Finding the pressure at which SiC (P6_3mc) reaches a target lattice parameter c

To locate the pressure at which SiC (P6_3mc) attains a lattice parameter c of 10.0160 Å within 0.0060 Å, we performed MACE-MPA-0 calculations in MACE at several settings. Within the present set of calculations, the setting can take only the values 0, 3, 6 and 9 GPa, and values in between are not accessible.

A first calculation at 0 GPa gives a value of 10.1376 Å. As the current result is too high and pressure usually shortens the lattice parameters, the search continues on the side this indicates, with 3 GPa. That run gives 10.0945 Å. Fitting a straight line to the last two results suggests a setting of about 8.5 GPa. The run at 9 GPa, which is closest to this estimate, gives 10.0186 Å. The result therefore agrees with the target of 10.0160 Å within the tolerance, and no further runs are needed.

The complete sequence of runs, from the first to the last, is given in the following table.

```
pressure (GPa),c (Å)
0,10.1376
3,10.0945
9,10.0186
```